Here the target is a volume per atom of 14.22 Å³ for Rh (fcc), within 0.01 Å³, and the quantity we vary is the biaxial strain in the plane normal to [001]. Calculations are done with PBE in the unnamed code. Keep in mind that calculations are available only at -2.52, -2.33, 0, +0.69, +1.14 and +1.29 %, so the answer has to be one of these settings.

The calculation at 0 % comes out at 14.07 Å³. So far the result is too low. Recall that stretching a crystal usually gives it more volume. Following that, we try +0.69 % next and obtain 14.18 Å³. Fitting a straight line to the last two results suggests +0.94 %. Rounding to the nearest available setting, we run +1.14 % and get 14.25 Å³. The search ends without a match. The neighbouring settings +0.69 % and +1.14 % give results on either side of 14.22 Å³, and both fall outside the tolerance. Of the two, +1.14 % comes closest, at 14.25 Å³. Interpolating linearly between them puts the target at about +0.95 %.